Out of 10 crystals of space group Pm, we want one whose density of states near the Fermi level comes to 0.14 states/eV per atom, with a tolerance of 0.01 states/eV per atom. The density of states near the Fermi level is computed with r2SCAN+rVV10 in VASP, one candidate after another. Before running these calculations, we relaxed all structures with PBE.

We already know the mean atomic mass of all candidates. Here it is:

\begin{tabular}{lr}
\hline
candidate & mean atomic mass (u) \\
\hline
Ti3VSi4 & 38.4 \\
ZrTi3Si4 & 43.4 \\
NiPt3Si4 & 94.5 \\
PtIrSiGe & 122.0 \\
ScNbVMo & 71.2 \\
ZrHf3Si4 & 92.4 \\
Ni2Pd2Si3Ge & 60.9 \\
Pd2Ir2Si3Ge & 94.3 \\
HfTi3Si4 & 54.3 \\
Ni2PdIrSi4 & 66.0 \\
\hline
\end{tabular}

The choice is guided by what earlier results show for crystals of space group Pm: where the mean atomic mass is higher, the density of states near the Fermi level is mostly lower.

The first candidate is Ni2PdIrSi4, and its density of states near the Fermi level comes out as 0.24 states/eV per atom. Since the result is too high, the next candidate should have a higher mean atomic mass. We take ScNbVMo (71.2 u) and get 1.14 states/eV per atom. The result for ScNbVMo breaks the rule of thumb, a reminder that the mean atomic mass is not the only factor. The search continues. Since the result is too high, the next candidate should have a higher mean atomic mass. We take PtIrSiGe (122.0 u) and get 0.14 states/eV per atom. This is the crystal we were looking for, so the search stops here.